The aim is to find, among 14 crystals that contain bromine, one whose volume per atom comes to 37.752 Å³, within 0.500 Å³. I ran PBEsol in CP2K for one candidate at a time. The mean atomic mass of each candidate was already known. I list it below.

| candidate | structure | mean atomic mass (u) |
|---|---|---|
| Sr2CaAsBr3 | P4/mmm | 76 |
| Tl3IBr2 | P-6m2 | 150 |
| CaPbPBr | Pmm2 | 90 |
| Cs2Pb2BrCl5 | I4/mmm | 94 |
| K2InAgBr6 | Fm-3m | 78 |
| CsSnIBrCl | Pmm2 | 99 |
| Ag2BrF | Amm2 | 79 |
| Ca4IBr7 | Cm | 71 |
| Cs2Sn2BrCl5 | I4/mmm | 76 |
| Ca2SnPBr3 | P4/mmm | 67 |
| Ca3AsBr3 | Pm-3m | 62 |
| Rb2InAgBr6 | Fm-3m | 87 |
| Cs2Sr2BrCl5 | I4/mmm | 70 |
| TlPbI2Br | Pmmm | 149 |

For crystals that contain bromine, the earlier data suggest a pattern: the mean atomic mass and the volume per atom mostly rise together. So when I needed a larger volume per atom, I looked at candidates with a higher mean atomic mass. The search began with Ca2SnPBr3, which gave a volume per atom of 29.323 Å³. To bring the value up, I turned to a crystal with a higher mean atomic mass. That was CsSnIBrCl, at 99 u, which gave 41.690 Å³. A linear estimate from the last two results points to a mean atomic mass of about 89 u. Among those left, CaPbPBr with 90 u comes closest, and its result was 37.699 Å³. That matches the target of 37.752 Å³ within the tolerance, which makes this crystal the one sought. The search took three runs.